Using LDA in SIESTA 5.4.2, we work through 11 films that contain gallium, one at a time, in search of an electron affinity of 4.64 eV within 0.04 eV. A relaxation with PBE provides the crystal structures used here.

Previous calculations already determine the band gap for every candidate, which the table summarises.

```json
[
  {"candidate": "GaAlN2(11-20)", "crystal structure": "R3m", "film": "7.9 Å", "band gap (eV)": 1.83},
  {"candidate": "AlGa2In2As5(11-20)", "crystal structure": "R3m", "film": "6.3 Å", "band gap (eV)": 0.45},
  {"candidate": "AlGaSbP(11-20)", "crystal structure": "R3m", "film": "6.2 Å", "band gap (eV)": 0.16},
  {"candidate": "Li2AlGaO4(010)", "crystal structure": "C2/m", "film": "4.3 Å", "band gap (eV)": 1.87},
  {"candidate": "AlGaInP3(11-20)", "crystal structure": "P3m1", "film": "8.0 Å", "band gap (eV)": 1.34},
  {"candidate": "Ga2InSbAs2(11-20)", "crystal structure": "P3m1", "film": "6.4 Å", "band gap (eV)": 0.33},
  {"candidate": "Al2GaInN4(010)", "crystal structure": "Cm", "film": "4.9 Å", "band gap (eV)": 0.95},
  {"candidate": "GaAlSb2(010)", "crystal structure": "Cm", "film": "4.4 Å", "band gap (eV)": 1.21},
  {"candidate": "AlGaTlP3(010)", "crystal structure": "Imm2", "film": "6.0 Å", "band gap (eV)": 0.32},
  {"candidate": "AlGaInAs3(010)", "crystal structure": "Imm2", "film": "10.4 Å", "band gap (eV)": 0.80},
  {"candidate": "AlGaIn2N4(11-20)", "crystal structure": "P3m1", "film": "5.1 Å", "band gap (eV)": 0.54}
]
```

Among films that contain gallium, a larger band gap mostly goes with a smaller electron affinity, according to earlier results. The search uses this to pick the next candidate.

We begin with AlGaInAs3(010), which gives 4.31 eV. This is too low, so we turn to a crystal with a smaller band gap: Ga2InSbAs2(11-20), with 0.33 eV, which gives 4.65 eV. The calculation for Ga2InSbAs2(11-20) gives 4.65 eV, which meets the target. The search takes two runs.